# Search among crystals that contain nickel for a given maximum zone-centre phonon frequency without LO shift

Which of 11 crystals that contain nickel has a maximum zone-centre phonon frequency without LO shift of 378.78 cm⁻¹ within 7.00 cm⁻¹? Maximum zone-centre phonon frequency without LO shift is calculated one candidate at a time with PBEsol in VASP 6.6.1. From previous calculations, the candidates have the following mean nearest-neighbour distances:

<table>
<tr><th>candidate</th><th>mean nearest-neighbour distance (Å)</th></tr>
<tr><td>ZrTiNi2 (Heusler)</td><td>2.663</td></tr>
<tr><td>MgNiP (half-Heusler)</td><td>2.402</td></tr>
<tr><td>NiIrSi2 (P4mm)</td><td>2.355</td></tr>
<tr><td>NiSn (CsCl type)</td><td>2.733</td></tr>
<tr><td>LuNiP (half-Heusler)</td><td>2.508</td></tr>
<tr><td>Al3NiIrRu (P4mm)</td><td>2.530</td></tr>
<tr><td>Al5CoNi2Rh2 (C2/m)</td><td>2.476</td></tr>
<tr><td>CoNi3 (C2/m)</td><td>2.439</td></tr>
<tr><td>TiNi2Ag (Heusler)</td><td>2.568</td></tr>
<tr><td>ScGa2Ni2 (I4/mmm)</td><td>2.449</td></tr>
<tr><td>NiPd (P-3m1)</td><td>2.499</td></tr>
</table>

For crystals that contain nickel, earlier results link a larger mean nearest-neighbour distance mostly to a lower maximum zone-centre phonon frequency without LO shift. The choice of candidates follows this. Starting with ZrTiNi2: maximum zone-centre phonon frequency without LO shift 228.19 cm⁻¹. Since the result falls short, the next pick has a smaller mean nearest-neighbour distance: Al5CoNi2Rh2 at 2.476 Å, yielding 380.56 cm⁻¹. This crystal is the one looked for, and the search ends here.